This page records a search among 9 crystals that contain cadmium for a Young's modulus of 117.82 GPa (tolerance 3.00 GPa). Calculations were done one by one with r2SCAN+rVV10 in the unnamed code.

The volume per atom of each candidate is already known from earlier calculations, and I list it in the table below.

\begin{tabular}{lrr}
\hline
candidate & structure & volume per atom (Å³) \\
\hline
CdI2 & R-3m & 35.893 \\
Cd2SeS & P4/mmm & 21.325 \\
Cd2TeSe & P3m1 & 31.436 \\
CrAl3Cd2S8 & R-3m & 19.289 \\
MgZn3Cd2Se3S3 & P31m & 23.212 \\
La2MnCdO6 & R-3 & 12.759 \\
MgZnCd2O4 & Amm2 & 14.401 \\
Cd2AsI & P3m1 & 33.024 \\
CdI2 & P3m1 & 35.894 \\
\hline
\end{tabular}

The choice follows a trend seen earlier among crystals that contain cadmium, where a larger volume per atom mostly goes with a lower Young's modulus.

1. The first candidate is CdI2 (R-3m), and its Young's modulus comes out as 24.27 GPa.
2. To bring the value up I chose La2MnCdO6, with a smaller volume per atom (12.759 Å³). It gives 118.70 GPa.

This is the crystal I was looking for, so the search ends here.